The question here is which biaxial strain in the (001) plane brings the mean nearest-neighbour distance of TaAs (I4_1md) to 2.622 Å, with a tolerance of 0.001 Å. The runs were done with MACE-MPA-0 in MACE. Keep in mind that runs can be done only at -1, -0.5, 0, +0.5 and +1 %.

The search begins with a run at 0 %, which gives 2.614 Å. Our value is too low. It is known that stretching a crystal usually moves its atoms apart. Following that, we try +0.5 % and obtain 2.618 Å. From the last two runs, a linear estimate places the target at about +1.00 %. At +1 %, the nearest available setting, we obtain 2.622 Å. This meets the target of 2.622 Å within the tolerance, so no further runs are needed. In total the search took three runs.